A target Young's modulus among crystals that contain zinc

Calculations with PET-OMat-S in UPET are run on 11 crystals that contain zinc in turn. The aim is a Young's modulus of 58.5 GPa. The tolerance is 2.0 GPa.

Earlier calculations provide the starting data. The table lists the volume per atom for each candidate.

| candidate | volume per atom (Å³) |
|---|---|
| Zn5Te3Se2 (R3m) | 27.2 |
| Mg2ZnCdTe4 (P3m1) | 33.8 |
| Zn4TeSe2S (Cm) | 24.1 |
| ZnCo (P6/mmm) | 14.5 |
| Zn3Ge3B2C2 (P-6m2) | 13.3 |
| MgZn4Te5 (R3m) | 30.5 |
| Zn2AlCuSe4 (I-42m) | 22.9 |
| Zn4TeS3 (P3m1) | 22.4 |
| MgZn2CdSe2S2 (Cm) | 24.1 |
| MgZnCd2Se2S2 (Fmm2) | 25.6 |
| MgZnFeNi (Pmm2) | 13.6 |

Earlier results cover crystals that contain zinc. They show that a larger volume per atom mostly comes with a lower Young's modulus. The workflow uses this to pick candidates.

MgZn4Te5 is calculated first. It gives 45.1 GPa. This result is too low. The next candidate therefore has a smaller volume per atom. It is Zn5Te3Se2, with a volume per atom of 27.2 Å³. Its result is 57.8 GPa. This crystal is the one that was looked for. The search ends here.